The question is at which pressure the lattice parameter c of Zr3HfO8 (C2/m) reaches 6.163 Å, within 0.005 Å, and PBEsol calculations in SIESTA 5.4.2 are used to find it. Keep in mind that the available settings are limited to 0, 4, 8 and 16 GPa.

Starting at 0 GPa, the calculation yields 6.210 Å. Because pressure usually shortens the lattice parameters, a result that is too high points toward 4 GPa. Running that setting gives 6.175 Å.

The last step went the right way but not far enough, so the next run is further on at 16 GPa, giving 6.099 Å. With the target bracketed by 4 GPa and 16 GPa, a run at 8 GPa between them comes out at 6.148 Å. No available setting hits the target. The neighbouring settings 4 GPa and 8 GPa bracket 6.163 Å, yet both miss it by more than the tolerance, with 4 GPa coming closest at 6.175 Å. Interpolating linearly between them puts the target at roughly 5.8 GPa.

All of the runs mentioned so far are collected below, in the order in which they were made.

```
pressure (GPa),c (Å)
0,6.210
4,6.175
16,6.099
8,6.148
```